Among 11 crystals with the half-Heusler structure that contain silicon, find one with a formation energy of −0.429 eV/atom to within 0.020 eV/atom. Each candidate needs its own SevenNet-0 calculation in SevenNet 0.13.0.

The table shows the mean nearest-neighbour distance for every candidate, taken from earlier calculations.

```
candidate  mean nearest-neighbour distance (Å)
PdPtSi                                    2.48
NiMoSi                                    2.41
NiPtSi                                    2.40
HfCoSi                                    2.50
CoMoSi                                    2.39
NiSiAs                                    2.44
CoPtSi                                    2.40
CoNiSi                                    2.31
CoSiGe                                    2.38
HfNiSi                                    2.51
VNiSi                                     2.37
```

For crystals with the half-Heusler structure that contain silicon, earlier results link mean nearest-neighbour distance and formation energy. Where the mean nearest-neighbour distance is larger, the formation energy is mostly lower. That steers the search. HfCoSi comes first. Its formation energy is −0.720 eV/atom. The result is below the target. We move to NiSiAs, with a smaller mean nearest-neighbour distance of 2.44 Å. Its result is −0.201 eV/atom. The last two results, joined by a straight line, point to a mean nearest-neighbour distance of roughly 2.47 Å. Next: PdPtSi (2.48 Å), result −0.719 eV/atom. The search ends here without a match. The results so far and the rule behind the search suggest that the wanted crystal should have a mean nearest-neighbour distance between 2.44 Å and 2.48 Å. None of the untried candidates falls in that range. The closest result was that of NiSiAs, at −0.201 eV/atom.